**Tuning the maximum atomic spin moment of MnAl2Ni (P4/mmm) by biaxial strain in the (100) plane**

For MnAl2Ni (P4/mmm), the biaxial strain in the (100) plane is varied until the maximum atomic spin moment is within 0.005 μB of 2.161 μB. The runs use PBE in VASP. Only the following settings can be computed: -4.5, -3, -1.5 and 0 %.

The initial run is at 0 %. It gives 2.207 μB. The first run used the setting at one end of the range. Its value was too high. Only settings on one side are left, so -3 % is next. It gives 2.115 μB. The linear estimate from the last two runs is about -1.5 %. The closest setting that can be run is -1.5 %, and it gives 2.158 μB. With this result the target of 2.161 μB is met within the tolerance, after three runs in total.

All runs are summarised below in order of execution.

| strain (%) | max. spin moment of an atom (μB) |
|---|---|
| 0 | 2.207 |
| -3 | 2.115 |
| -1.5 | 2.158 |